For Mg2Zn5O7 (R3m), where does the change in volume per atom hit -2.488 %, to within 0.300 %, as we vary the pressure? We find out with LDA in CP2K 2026.2. Keep in mind, though, that runs are possible at 4, 8, 12 and 16 GPa and nowhere in between.

We start at 16 GPa, which gives -8.549 %. An extreme setting was tried first, and its value is too low. The search therefore moves to the remaining side, starting with 8 GPa, which yields -4.754 %.

The linear estimate from the last two runs is about 3.2 GPa. We take 4 GPa, as close as we can get, which gives -2.516 %. That is close enough, and with three runs made the search is finished.

The following table lists each of these runs, from the first one to the last.

```
pressure (GPa)  change in volume (%)
16                            -8.549
8                             -4.754
4                             -2.516
```